## In search of the right share of Se replaced by S: the band gap of Al2TeSe (single layer)

Calculations with GLLB-SC, performed in GPAW 26.7.0, are used to locate the share of Se replaced by S at which Al2TeSe (single layer) has a band gap of 2.271 eV, within 0.030 eV. Relaxation of the crystal structures preceded these calculations and was carried out with r2SCAN. Within this study, a crystal can be computed at 0, 25, 50, 75 and 100 % only.

The search begins at 50 %, where the result is 2.452 eV.

The value exceeds the target. Since one point alone gives no direction, a further run follows at 100 %, yielding 2.176 eV.

A straight line through the previous two results meets the target at approximately 83 %. Running at the nearest available setting, 75 %, gives 2.274 eV.

That is close enough to the target of 2.271 eV, so the search stops after three runs.